### Crystals that contain carbon: locating a crystal with a prescribed density

We searched 8 crystals that contain carbon for a crystal whose density equals 8.407 g/cm³ to within 0.200 g/cm³, calculating one candidate at a time with SevenNet-l3i5 in SevenNet. For all candidates, the mean atomic mass had been determined previously. The values are listed below.

| candidate | structure | mean atomic mass (u) |
|---|---|---|
| Ta3Al3C5 | P6_3/mmc | 62 |
| MgZrInC | P-6m2 | 61 |
| Ag2Sn2C3 | R3m | 70 |
| CsC8 | P6/mmm | 25 |
| Hf4CN | Cmmm | 123 |
| VTl2CS | P-6m2 | 101 |
| VRuCN | P3m1 | 45 |
| Dy2CF2 | P-3m1 | 75 |

For crystals that contain carbon, previous results indicated that a higher mean atomic mass was mostly accompanied by a higher density. This trend was used to choose the next candidate.

A first calculation for CsC8 yielded a density of 2.905 g/cm³.

The value was below the target. A crystal with a higher mean atomic mass, Dy2CF2 at 75 u, was calculated next and yielded 8.326 g/cm³.

With this result, the crystal that was looked for had been found.